Which of these 8 crystals of space group Pmm2 has a formation energy of -1.71 eV/atom, within 0.02 eV/atom? I calculated the formation energy with LDA in Quantum ESPRESSO, one candidate at a time.

I collected the volume per atom of the candidates from earlier calculations in this table:

| candidate | volume per atom (Å³) |
|---|---|
| InAg2Sb | 20.4 |
| Ga3BSbP3 | 19.0 |
| La2ScTi | 25.0 |
| La2ScV | 24.3 |
| WMoSiGe | 14.8 |
| Zr2HfTaNb4W4 | 18.0 |
| YScAl2N4 | 10.4 |
| In3Sb | 25.3 |

I chose the next candidate using a trend from earlier results for crystals of space group Pmm2: where the volume per atom is larger, the formation energy is mostly higher as well.

I began with WMoSiGe and got -0.12 eV/atom.

To bring the value down I chose YScAl2N4, with a smaller volume per atom (10.4 Å³). It gives -1.71 eV/atom.

That matches the target of -1.71 eV/atom within the tolerance, so this crystal is the one, found after two runs.